There are 12 crystals of four elements to choose from. We want one with an effective hole mass of 1.84 mₑ, give or take 0.08 mₑ. We calculate one candidate at a time with r2SCAN in GPAW. Before these calculations, the structures had been relaxed with a different method, PBEsol.

The following table gives the minimum direct gap of every candidate, taken from earlier calculations.

| candidate | structure | minimum direct gap (eV) |
|---|---|---|
| MgZnSn2O6 | R3 | 2.778 |
| KLaZr2O6 | Amm2 | 4.084 |
| Al2GaInO6 | R3 | 4.125 |
| Y3Sc2InN6 | P2/m | 0.965 |
| Rb2TeI3Cl3 | R3m | 2.311 |
| MgZnGe2O6 | R3 | 3.772 |
| LaYH2O4 | Pm | 4.636 |
| Sr2HfTiO6 | P4/m | 3.202 |
| AlGaSbAs | R3m | 0.902 |
| MgZnSi2O6 | R3 | 5.563 |
| Al2GaAsP2 | I-4m2 | 2.072 |
| YScAlN3 | P3m1 | 1.932 |

Earlier results for crystals of four elements show a trend. Those with a larger minimum direct gap mostly have a larger effective hole mass. I used this to choose the next candidate.

First we calculate AlGaSbAs. It gives 0.15 mₑ. Since the result is too low, we look for a larger minimum direct gap. KLaZr2O6 has 4.084 eV. Its result is 1.42 mₑ. A straight line through the last two results puts the target at a minimum direct gap of about 5.136 eV. Of the crystals left, MgZnSi2O6 comes closest, at 5.563 eV. It gives 2.15 mₑ. We draw a straight line through the last two results. It meets the target at a minimum direct gap of about 4.935 eV. The nearest remaining crystal is LaYH2O4 (4.636 eV). Its result is 2.21 mₑ. LaYH2O4 did not behave as expected. Its result is further from the target. This shows that minimum direct gap is not the only factor. We keep searching. Since the result is too high, we look for a smaller minimum direct gap. Al2GaInO6 has 4.125 eV. Its result is 1.83 mₑ. This result is within the tolerance, so the search is over. This is the crystal we wanted.